Screening of crystals of space group P4mm that contain platinum for a given shear modulus

Among 11 crystals of space group P4mm that contain platinum, we searched for one with a shear modulus of 51 GPa to within 2 GPa. Each candidate was calculated in turn with MACE-MPA-0 as implemented in MACE.

The volume per atom of each candidate is known from earlier calculations and is listed below.

| candidate | volume per atom (Å³) |
|---|---|
| Ti2ZnPt | 15.489 |
| Zr2ZnPt | 18.736 |
| Mn2Ni3Pt3 | 13.515 |
| La2AlPt4Si2Ge | 19.225 |
| TiPdPt2 | 15.474 |
| Hf2ZnPt | 18.145 |
| MnCo2Ni2Pt3 | 13.141 |
| Co2Ni2PdPt3 | 13.439 |
| MnNi9PtRu | 11.831 |
| Fe2Pd3Pt3 | 14.899 |
| CoPt2RuSi8 | 15.220 |

In earlier results for crystals of space group P4mm that contain platinum, crystals whose volume per atom is larger mostly have a lower shear modulus. We rely on this trend when selecting candidates. The first candidate was Mn2Ni3Pt3, with a shear modulus of 95 GPa. With the result above the target, we turned to Hf2ZnPt, whose volume per atom of 18.145 Å³ is larger. It yielded 51 GPa. It is therefore the crystal that was looked for. The search required two runs.